Here the search runs over 8 crystals of space group Cmm2, seeking a lattice parameter b of 8.3645 Å within 0.0800 Å. We compute one candidate at a time, with AM05 in SIESTA.

The candidates and their known mean atomic masses are as follows.

| candidate | mean atomic mass (u) |
|---|---|
| HfSi2GeO8 | 36 |
| HfTiV2O8 | 38 |
| Mg3HgSe2S2 | 62 |
| Si2GeSnO8 | 31 |
| SiGeSn2O8 | 39 |
| Mg3CdSe2S2 | 51 |
| ZrSi2GeO8 | 29 |
| HfTiV2Se8 | 80 |

For crystals of space group Cmm2, previous results suggest that the lattice parameter b is mostly larger where the mean atomic mass is higher. The choice is guided by this.

We start with Si2GeSnO8, whose lattice parameter b comes out as 6.3052 Å. Too low. The next candidate, Mg3CdSe2S2, has a higher mean atomic mass (51 u) and gives 8.3221 Å. This is the crystal we were looking for, and the search ends here.